This entry tracks a search for the pressure that brings the lattice parameter c of AlInO3 (P6_3/mmc) to 11.743 Å, within 0.004 Å, using LDA calculations in CP2K. Calculations are available only at the following settings: 0, 1.5, 3 and 4.5 GPa.

At 4.5 GPa, the starting point, the result is 11.719 Å.

The value so far is too low. Since pressure usually shortens the lattice parameters, the next setting to try is 1.5 GPa, which gives 11.771 Å.

A straight-line estimate through the last two runs lands at about 3.1 GPa. Since 3 GPa is the nearest available setting, that was run next, giving 11.744 Å.

This is within the tolerance of the target, so the search stops here after three runs.